### Determination of the biaxial strain in the (001) plane at which HfGeO4 (I4_1/a) attains a prescribed density

For HfGeO4 (I4_1/a), the biaxial strain in the (001) plane is sought at which the density equals 8.573 g/cm³ within a tolerance of 0.020 g/cm³. The calculations are done with AM05 in SIESTA. Only the settings -1.2, 0, +1.2 and +2.4 % are available for the runs.

At 0 %, the first calculation yields 8.448 g/cm³. With the value too low, the choice of the next setting follows from physics: stretching a crystal usually lowers its density. The run at −1.2 % gives 8.567 g/cm³. The result agrees with the target of 8.573 g/cm³ within the tolerance, so the search is complete after two runs.